Finding a crystal with a target mean nearest-neighbour distance among crystals that contain oxygen

The task is to pick out, from 12 crystals that contain oxygen, one that has a mean nearest-neighbour distance of 1.9514 Å within 0.0200 Å. We calculate the mean nearest-neighbour distance for a single candidate at a time with MACE-MPA-0, run in MACE.

The table below gives the mean atomic mass of each candidate, a value we already know before the search begins.

| candidate | structure | mean atomic mass (u) |
|---|---|---|
| BaLi2MgP2O8 | P-3 | 26.1 |
| Sr2HfFeO6 | Fm-3m | 50.6 |
| Mg2Cd2SiGeO8 | Imm2 | 35.9 |
| LaTiFePbO6 | F-43m | 54.6 |
| ScBiO3 | P4mm | 60.4 |
| LiYHf2O6 | P4/mmm | 54.9 |
| ScHO2 | Pnma | 19.5 |
| Ba3Zr2HfO9 | P4/mmm | 61.1 |
| Zr2TiSiO8 | P-4m2 | 32.2 |
| Mg2GaIn3O8 | R-3m | 42.2 |
| NaLaZr2O6 | Fm-3m | 44.0 |
| TiO2 | P4_2nm | 26.6 |

Earlier results for crystals that contain oxygen show that those with a higher mean atomic mass mostly have a larger mean nearest-neighbour distance as well, and we can use this to guide our choice.

A first calculation for TiO2 gives 1.8832 Å. That falls short of the target, so we move to a higher mean atomic mass and calculate Zr2TiSiO8 (32.2 u). The result is 1.9421 Å. We have found a suitable crystal: Zr2TiSiO8, with 1.9421 Å, after two runs in total.